**Finding the strain along [100] under uniaxial stress at which Ge3SnSe4 (Pm) has the desired uniaxial stress**

This search concerns Ge3SnSe4 (Pm): which strain along [100] under uniaxial stress brings its uniaxial stress to -0.21 GPa, within 0.04 GPa? Each run is a calculation with rev-vdW-DF2 in VASP 6.6.1. The available settings are limited to -2, -1, +1 and +2 %, and no runs can be made at other values.

Starting at +1 %, the result is 0.21 GPa.

The value obtained is too high. Physically, more stretching needs more tensile stress. The search accordingly proceeds to -1 %, with a result of -0.23 GPa.

Since this is within the tolerance, the search is closed, having taken two runs in total.

By interpolation between the runs, the exact value of -0.21 GPa corresponds to about -0.91 %.